For BaZr2PbO6 (P4/mmm), the question was which pressure would bring the volume per atom to 14.005 Å³, within 0.030 Å³. Runs with PBEsol in VASP were made to settle it. Only 0, 3, 6 and 9 GPa were open to calculation, so the answer had to be chosen from among these values.

We began at 0 GPa and obtained 14.471 Å³. At this stage the value was too high. It is known that pressure lowers the volume per atom. The search therefore continued with 6 GPa, and the result was 13.994 Å³. The value was within the tolerance of the target, which ended the search. Between the runs, interpolation gave about 5.86 GPa as the setting for exactly 14.005 Å³.